The biaxial strain in the (001) plane at which ZrPtGe (half-Heusler) reaches a target band gap

Using mBJ in VASP, we look for the biaxial strain in the (001) plane at which the band gap of ZrPtGe (half-Heusler) comes to 1.25 eV, with a tolerance of 0.01 eV. For the geometry, we rely on a prior relaxation with r2SCAN. Our runs are limited to the settings -4.5, -3, -1.5 and 0 %.

The search starts at 0 %, where the result is 1.33 eV. I start at one end of the range, and the result is too high. This leaves settings on one side only. With -3 %, the value becomes 1.23 eV. With the target enclosed by the runs at -3 % and 0 %, we move to -1.5 % between them and find 1.28 eV. The search ends here without a setting that works. Between -3 % and -1.5 % the result crosses 1.25 eV, but both values fall outside the tolerance. Of the two, -3 % comes closest with 1.23 eV. A straight line between them hits the target at roughly -2.4 %.

The following table summarises each run of this search in the order it takes place.

| strain (%) | band gap (eV) |
|---|---|
| 0 | 1.33 |
| -3 | 1.23 |
| -1.5 | 1.28 |